## Selection among crystals of space group R3m by band gap

The task is to find which of 13 crystals of space group R3m has a band gap of 1.481 eV, within 0.100 eV. The band gap is calculated for one candidate at a time with HSE06 in VASP 6.6.1. The calculations used structures previously relaxed with r2SCAN.

The candidates and their known mean atomic mass are listed below.

```
candidate	mean atomic mass (u)
ZnFe4NiO8	33.96
Si9Ge	32.54
In5Sb3As2	108.92
MgZnCd2O4	47.31
AlGa4P5	46.07
In7Sb2P5	85.87
Cd2TeS	96.12
Ga5As3P2	63.53
Zn2HgS3	71.25
Al2O3	20.39
Al4InSb5	83.15
AlAuSe2	95.47
BaPH	56.44
```

Earlier results show that for crystals of space group R3m the band gap is mostly smaller when the mean atomic mass is higher. The choice of candidates follows this trend. The first candidate is Cd2TeS, with a calculated band gap of 0.887 eV. Since the value falls short of the target, the search moves to a lower mean atomic mass and takes In7Sb2P5 (85.87 u). Its result is 0.000 eV. The value for In7Sb2P5 runs counter to the rule of thumb and moves away from the target. Factors other than the mean atomic mass evidently contribute, and further candidates are examined. As the result lies below the target, BaPH is chosen next for its lower mean atomic mass of 56.44 u. It yields 1.521 eV. This lies within the tolerance, which identifies this crystal as the one sought.